The task in this entry is to find the strain along [010] under uniaxial stress at which the volume per atom of TaW3Si7Ge (Cm) comes to 14.034 Å³, with a tolerance of 0.020 Å³. I use PET-OMAD-S in UPET 0.3.1. Only the settings 0, +1.5, +3 and +4.5 % are open to calculation.

At 0 % the result is 13.809 Å³.

So far the result is too low. It is known that stretching a crystal usually gives it more volume. This points me to +1.5 %, and that run gives 13.921 Å³.

Drawing a straight line through the two latest results, I expect the target at roughly +3.0 %. The nearest setting I can use is +3 %. It gives 14.036 Å³.

This is within the tolerance, so I stop here.